Task: among 12 crystals of four elements, find one with an effective hole mass of 0.76 mₑ (tolerance 0.08 mₑ). Method: PBE, in VASP, one candidate per run.

The table lists the minimum direct gap of each candidate as obtained in earlier calculations.

```
candidate            minimum direct gap (eV)
MgZnSi2O6 (Pmc2_1)                      4.38
Y3Al2GaO9 (P-3m1)                       3.13
NaLi4Tl3S4 (P-43m)                      1.47
MgZnTeSe (P3m1)                         0.47
BaZnPF (P4/nmm)                         0.44
Sn2Pb4Bi2O13 (Imm2)                     1.23
Mg2ZnCdS4 (Cm)                          2.23
Sc2TaNbO8 (Cmmm)                        2.28
CsGeIBr2 (P4/mmm)                       0.61
SrLi2Ta2O7 (I4/mmm)                     2.63
SrZr2PbO6 (P4mm)                        3.34
Zn4CdSe4S (Imm2)                        1.09
```

For crystals of four elements, earlier results indicate that minimum direct gap and effective hole mass mostly rise together: a larger minimum direct gap usually means a larger effective hole mass. The next candidate is picked on this basis.

First candidate: Zn4CdSe4S, with an effective hole mass of 0.23 mₑ. Below the target, so the choice moves to a larger minimum direct gap. NaLi4Tl3S4 (1.47 eV) gives 0.76 mₑ. The target is 0.76 mₑ, and this crystal meets it. Total: two runs.